**Search among crystals that contain strontium for a target formation energy**

Sought: a crystal among 11 crystals that contain strontium whose formation energy is -0.853 eV/atom, within 0.100 eV/atom. The formation energy is obtained with PBE in VASP, for one candidate at a time. The volume per atom of each candidate, known from earlier calculations, is listed in the following table.

```
candidate	volume per atom (Å³)
Sr2FeP3 (P2_1/c)	22.45
SrLiLaTi3O9 (P3m1)	12.10
SrZnAlSi2 (P3m1)	22.59
SrFe2SnO6 (P4/mmm)	11.38
SrMnSn2 (I4/mmm)	28.46
Sr3Hf2SnO9 (P4/mmm)	14.08
SrCaZr2O6 (P4/mmm)	14.36
Ba2Sr2Si5Sn3 (Cm)	28.90
SrCePdO4 (I4mm)	14.57
Ba3SrNb2O9 (P-3m1)	16.16
Sr2AgAuP2 (P-6m2)	23.66
```

A trend known from earlier results for crystals that contain strontium was used: a larger volume per atom mostly goes with a higher formation energy. For the first candidate, SrCaZr2O6, a value of -3.212 eV/atom is found. The last value lies below the target. Moving to a larger volume per atom, SrMnSn2 (28.46 Å³) is calculated, and -0.182 eV/atom is obtained. The straight line through the two latest results indicates a volume per atom of about 25.34 Å³. Among those left, Sr2AgAuP2, at 23.66 Å³, is nearest. It yields -0.850 eV/atom. The target of -0.853 eV/atom is matched within the tolerance by this crystal, and the search was closed after three runs.